This search targets an ionisation energy of 5.40 eV (within 0.10 eV) among 12 films with (110) faces. I calculate candidates one by one with PBE0@PBE in GPAW 26.7.0. The structures used here had been relaxed beforehand with LDA, a different method. The table gives the band gap of every candidate, as obtained in earlier calculations.

| candidate | crystal structure | film | band gap (eV) |
|---|---|---|---|
| BaS(110) | rock salt | 4.4 Å | 4.027 |
| SiS2(110) | I-42d | 13.3 Å | 4.163 |
| In5Bi2Sb3(110) | – | 11 Å, Bi at the surface | 1.657 |
| CsRb2Cl3(110) | – | 8 Å, Rb at the surface | 6.272 |
| CsCl(110) | – | 8 Å, Cs at the surface | 6.320 |
| InSb(110) | – | 9 Å, Sb at the surface | 1.916 |
| SiC(110) | zinc blende | 4.6 Å, H-capped | 4.364 |
| GaSb(110) | zinc blende | 4.3 Å | 2.191 |
| Si4SO7(110) | – | 12 Å, S at the surface | 5.202 |
| In2SbAs(110) | – | 9 Å, As at the surface | 1.790 |
| In5Sb3As2(110) | – | 11 Å, As at the surface | 1.590 |
| CsAg2Cl3(110) | – | 8 Å, Ag at the surface | 2.791 |

Earlier results for films with (110) faces show that those with a larger band gap mostly have a higher ionisation energy. I use this trend to guide the choice of the next candidate.

In5Sb3As2(110) is calculated first and gives 5.25 eV.

Too low. A crystal with a larger band gap comes next, namely In2SbAs(110) at 1.790 eV, which gives 5.35 eV.

I therefore take this crystal as the one I was looking for, since its result meets the target within the tolerance. In total I made two runs.